**Tuning the maximum zone-centre phonon frequency without LO shift of WMoTe4 (P-6m2) by pressure**

To establish the pressure at which the maximum zone-centre phonon frequency without LO shift of WMoTe4 (P-6m2) equaled 291.41 cm⁻¹ to within 0.60 cm⁻¹, a series of rev-vdW-DF2 calculations was run in Quantum ESPRESSO. Only the settings 0, 1.5, 3, 4.5 and 6 GPa were available for the calculations.

A first calculation was performed at 0 GPa and yielded 285.03 cm⁻¹. An extreme setting was used first, and its result was too low. This left settings on one side only. Of these, 1.5 GPa was calculated next, with a result of 288.03 cm⁻¹. A straight line through the last two runs reached the target at about 3.2 GPa. The nearest available setting, 3 GPa, gave 291.12 cm⁻¹. With this value within the tolerance, the search ended.